Screening crystals that contain gallium by shear modulus

We look for a shear modulus of 45 GPa, within 2 GPa, among 12 crystals that contain gallium. The candidates are calculated one after the other with PET-OMat-S, run in UPET. Earlier calculations give the mean nearest-neighbour distance of each candidate. The table below lists these values.

```
candidate,structure,mean nearest-neighbour distance (Å)
GaTlBi2,P3m1,2.87
GaFe3,Fm-3m,2.49
AlGa3H12,R-3m,1.75
AlGa4B3As4N4,P3m1,1.86
Al2GaTlSb4,P-4m2,2.73
GaInSbN,Pmm2,2.24
Ga2In5As3P4,R3m,2.55
Ga4InP5,R3m,2.40
Ga4In4Sb3As3P2,C2,2.57
Ga5In3N8,P3m1,2.00
Zn3Ga3SbAs2S3,Cm,2.42
Al2GaAsN2,Imm2,2.03
```

We can make use of earlier results for crystals that contain gallium. In those, the mean nearest-neighbour distance and the shear modulus mostly move in opposite directions, so a larger mean nearest-neighbour distance points to a lower shear modulus.

We begin with GaFe3. Its shear modulus comes out as 38 GPa. The value is below the target. We therefore choose Ga4InP5, which has a smaller mean nearest-neighbour distance of 2.40 Å, and obtain 44 GPa. That is close enough to 45 GPa, and the search ends with this crystal.